# Which of the films that contain oxygen has the electron affinity I need

Among 12 films that contain oxygen, I wanted one with an electron affinity of 2.0 eV, to within 0.1 eV. The electron affinity was calculated with PBEsol in VASP for one candidate at a time.

Earlier calculations already give the band gap for all candidates. Here they are:

```
candidate	crystal structure	film	band gap (eV)
ZrO2(110)	I4_1/amd	7.1 Å	3.3
ZnSi2SnO6(001)	C2/c	10.2 Å	2.8
LaLuY2O6(11-20)	P3m1	7.4 Å	2.8
Sc2O3(10-11)	R-3c	6.6 Å	4.4
LiScO2(001)	P4_12_12	6.6 Å	3.4
Si2Ge2SbN3O2(100)	–	10 Å, Sb at the surface	1.1
LaMg2TaO6(11-20)	R-3	11.1 Å	3.8
MgAlGaO4(11-20)	R3m	6.3 Å	2.6
MgO(110)	rock salt	11.9 Å	2.1
LuGaO3(001)	C2/m	17.9 Å	1.7
MgZn2CdO4(11-20)	P3m1	5.0 Å	1.4
HfSO(001)	P2_13	8.5 Å	2.1
```

For films that contain oxygen, earlier results point to a pattern: a larger band gap usually comes with a smaller electron affinity. That is what I went by here.

I started with ZrO2(110), which gives 2.7 eV. That is too high, so next is a crystal with a larger band gap: LaMg2TaO6(11-20), with 3.8 eV. It gives 2.0 eV. This is the crystal I was looking for, so the search ends here.